For AlAuTeSe (Pmm2), we search for the pressure that yields a mean nearest-neighbour distance of 2.6344 Å, allowing a deviation of 0.0020 Å. Each trial is a calculation with PBE+D3(BJ) in Quantum ESPRESSO 7.5. The settings available for the runs are limited to 0, 2, 4, 6 and 8 GPa.

The search opens with a run at 0 GPa, and the result is 2.6557 Å. The result up to this point is too high. It is known that pressure usually brings the atoms closer together, so the setting has to be shifted accordingly, and with 2 GPa the calculation gives 2.6447 Å. If the last two results are joined by a straight line, the target falls at about 3.9 GPa. The closest setting on offer is 4 GPa, which gives 2.6343 Å. This meets the target of 2.6344 Å within the tolerance, and so the search is finished.